Search over the pressure for a desired band gap of V2O5 (Pmmn)

The question here is at which pressure the band gap of V2O5 (Pmmn) reaches 1.70 eV, within 0.01 eV. We answer it with PBE+D3(BJ) calculations in VASP 6.6.1. The calculations are restricted to the following settings: 0, 0.5, 1 and 2 GPa.

The first run, at 1 GPa, gives 1.66 eV.

The value is below the target. Since one run alone does not indicate the direction, we try 2 GPa, which gives 1.61 eV.

Based on a linear estimate through the last two runs, the target should lie at about 0.20 GPa. At 0 GPa, the nearest available setting, the result is 1.74 eV.

A straight line through the last two runs reaches the target at about 0.62 GPa. The nearest available setting is 0.5 GPa, which gives 1.70 eV.

The result is close enough to the target of 1.70 eV, and the search stops after four runs.